At which biaxial strain in the (001) plane does the in-plane stress of BaCaTi2O6 (Fm-3m) come to -9.7 GPa, within 0.9 GPa? This is answered by PET-OMat-S+D3(BJ) calculations carried out in UPET. The settings available for runs are limited to -2.4, -1.2, +1.2 and +2.4 %.

Starting at -1.2 %, the result is -4.5 GPa.

It is known that more stretching needs more tensile stress. With the current value too high, -2.4 % was therefore chosen next, and -9.7 GPa was obtained.

The target of -9.7 GPa is thus met within the tolerance, and the search is concluded after two runs.